### Target band gap of SiO2 (P6_3/mmc): search over the share of Si replaced by Ge

At which share of Si replaced by Ge does SiO2 (P6_3/mmc) reach a band gap of 4.8 eV, within 0.1 eV? This is answered with PBEsol calculations in VASP. Only the settings 0, 25, 50, 75 and 100 % are available for calculation.

Run 1 is at 100 % and gives 2.9 eV.

At the starting setting, which lies at one end of the range, the value came out too low. All remaining candidates lie on one side of this setting. Of these, 75 % was run next. Its result is 3.4 eV.

Drawing a straight line through the last two runs gives about 5 %. At 0 %, the nearest available setting, the result is 5.5 eV.

A linear estimate from the last two runs places the target near 25 %. The run at 25 %, the nearest available setting, gives 4.8 eV.

This result matches the target of 4.8 eV within the tolerance. The search ends here, after four runs.